Crystals that contain selenium: selection by mean nearest-neighbour distance

Among 12 crystals that contain selenium, a crystal is sought whose mean nearest-neighbour distance equals 2.7543 Å, within 0.0200 Å. Each candidate is calculated in turn with PET-MAD-S 1.6 in UPET 0.3.1. Known values of the mean atomic mass for all candidates appear in the table below.

\begin{tabular}{lrr}
\hline
candidate & structure & mean atomic mass (u) \\
\hline
ScCuSe2 & I4\_1/amd & 66.6 \\
In4Cu4Se7S & Imm2 & 81.1 \\
Sn2PbSe3 & P-3m1 & 113.6 \\
Lu4Se3S & Pm-3m & 121.1 \\
Sr2Ti2Se3O3 & Cmmm & 55.6 \\
Be2Cd2Te3Se & R3m & 88.1 \\
CdPbTeSe & R3m & 131.5 \\
NaLaSe2 & R-3m & 80.0 \\
Mg3ZnSeS3 & Pmm2 & 39.2 \\
ZnHg3Se4 & Amm2 & 122.9 \\
Ge3SnTe2Se2 & Pmmm & 93.7 \\
Cd4Se3S & Pmmm & 89.8 \\
\hline
\end{tabular}

Among crystals that contain selenium, a higher mean atomic mass has mostly gone with a larger mean nearest-neighbour distance in earlier results. The choice of candidate follows this.

The search starts with In4Cu4Se7S, whose mean nearest-neighbour distance is found to be 2.4305 Å. The value is below the target. Moving to a higher mean atomic mass, the search turns to Sn2PbSe3 (113.6 u), which gives 3.0321 Å. From a straight line through the two latest points, a mean atomic mass of about 98.6 u is expected to meet the target. Next comes Ge3SnTe2Se2, whose mean atomic mass of 93.7 u is the closest available, with a result of 2.9224 Å. Since the result exceeds the target, the next candidate is Be2Cd2Te3Se, with a lower mean atomic mass of 88.1 u. Its result is 2.4694 Å. According to a linear estimate from the last two results, the target corresponds to a mean atomic mass of about 91.6 u. The nearest remaining candidate is Cd4Se3S, at 89.8 u, which yields 2.7842 Å. The search ended without a match. Based on the results gathered and the rule that guided the search, the wanted crystal was expected to have a mean atomic mass between 88.1 u and 89.8 u, yet none of the untried candidates fell within that range. The closest result was that of Cd4Se3S, at 2.7842 Å.